Which of 12 crystals that contain phosphorus has an effective electron mass of 0.100 mₑ, within 0.020 mₑ? Candidates are calculated one at a time with LDA in VASP. Earlier calculations already give the band gap of every candidate, listed below.

\begin{tabular}{lr}
\hline
candidate & band gap (eV) \\
\hline
MgCdPF (P-6m2) & 0.403 \\
CsBa2PI2 (P-6m2) & 0.955 \\
Ga3AsP2O12 (C2) & 3.831 \\
MgSiP2 (Pna2\_1) & 1.692 \\
Sr3P2O8 (R-3m) & 5.728 \\
GaIn7As2P6 (Pm) & 0.357 \\
GaP (zinc blende) & 1.395 \\
Ga4AsP3 (Amm2) & 1.195 \\
Al2In3AsP4 (R3m) & 0.810 \\
AlP (zinc blende) & 1.426 \\
Al6AsP5 (P-4m2) & 1.282 \\
Al2Ga2PN3 (I-42m) & 0.682 \\
\hline
\end{tabular}

Within crystals that contain phosphorus, earlier results mostly pair a larger band gap with a larger effective electron mass. The selection follows this.

For Ga3AsP2O12, the first candidate, the calculated effective electron mass is 0.569 mₑ.

Too high. Next is GaIn7As2P6, which has a smaller band gap (0.357 eV), giving 0.032 mₑ.

The linear estimate from the last two results is a band gap of about 0.797 eV. Of the crystals left, Al2In3AsP4, at 0.810 eV, is nearest, and it gives 0.091 mₑ.

This is the crystal we were looking for, so the search stops here.